## Finding the biaxial strain in the (001) plane that gives Cs2SeBr6 (Fm-3m) a chosen in-plane stress

At which biaxial strain in the (001) plane does the in-plane stress of Cs2SeBr6 (Fm-3m) reach 0.159 GPa, to within 0.020 GPa? Calculations with PBEsol in the unnamed plane-wave code are used to find out. Calculations can be run only at the following settings: -1, -0.5, +0.5 and +1 %.

The search starts at +0.5 %. The result there is 0.091 GPa. The current value is too low. It is known that more stretching needs more tensile stress, so the appropriate next step is +1 %, for which the value is 0.172 GPa.

Since this is close enough to 0.159 GPa, the search ends at this point. An interpolation between the runs puts the point of exactly 0.159 GPa at roughly +0.920 %.